We want the strain normal to the plane of BaSrTi2O6 (Fm-3m) to be 0.70 %, give or take 0.07 %. The setting we change is the biaxial strain in the (111) plane. Each run is a rigid-ion Morse calculation in LAMMPS 22 Jul 2025. Pick from -1.5, -0.75, +0.75 and +1.5 %. Those are the only settings we can run.

We start at −0.75 %. The result is 0.36 %. The last value was too low. Since a crystal that is stretched in a plane usually gets thinner across it, the right move is toward −1.5 %. The result there is 0.73 %. The search ends here, after two runs, since this result meets the target within the tolerance. Between the runs, interpolation gives about −1.439 % for exactly 0.70 %.